### Locating a crystal with a given substitution energy among zinc-doped crystals

We search 9 zinc-doped crystals for a substitution energy of 6.35 eV, with a tolerance of 0.30 eV, calculating one candidate at a time with r2SCAN in the unnamed plane-wave code.

The table below lists the distance to the site's neighbours of every candidate, taken from earlier calculations.

| candidate | crystal structure | defect | mean distance to neighbours (Å) |
|---|---|---|---|
| HfMoAs4 | Cm | Zn-doped, cell of 36 atoms | 2.923 |
| Al4Bi2O9 | Pbam | Zn-doped, cell of 30 atoms | 2.044 |
| BiFeO3 | R3c | Zn-doped, cell of 30 atoms | 2.211 |
| CuAu | P4/mmm | Zn-doped, cell of 32 atoms | 2.768 |
| Sc4Al2GaInN8 | P2/m | Zn-doped, cell of 32 atoms | 2.235 |
| Ga2AgAsSe2 | I-4m2 | Zn-doped, cell of 30 atoms | 2.450 |
| LaCu2Si2 | I4/mmm | Zn-doped, cell of 25 atoms | 2.487 |
| Fe | fcc | Zn-doped, cell of 27 atoms | 2.571 |
| GaBO3 | R-3c | Zn-doped, cell of 40 atoms | 1.775 |

Previous work on zinc-doped crystals shows that a larger distance to the site's neighbours mostly comes with a lower substitution energy, which gives us a sensible order in which to try the candidates.

For Zn-doped Sc4Al2GaInN8, the first candidate, the calculated substitution energy is 3.54 eV.

The result is below the target, so we move to a crystal with a smaller distance to the site's neighbours. We choose Zn-doped Al4Bi2O9 (2.044 Å), which gives 6.36 eV.

The target of 6.35 eV is met within the tolerance, so this is the crystal we wanted.